In this example we ask at which biaxial strain in the (100) plane the strain normal to the plane of SnPbTeSe (P2_1/m) reaches −1.7 %, within 0.2 %. We answer the question with calculations using PET-OMAD-S in UPET 0.3.1. The calculations can be carried out only at the following settings: -2.4, -1.2, +1.2 and +2.4 %.

A first calculation is made at +1.2 %. The result is −1.0 %. The value so far is too high. We know that a crystal that is stretched in a plane usually gets thinner across it, so the next setting to try is +2.4 %. It gives −1.8 %.

With this result the target is met within the tolerance. In total the search required two runs. Interpolation between the runs places the exact value of −1.7 % at about +2.25 %.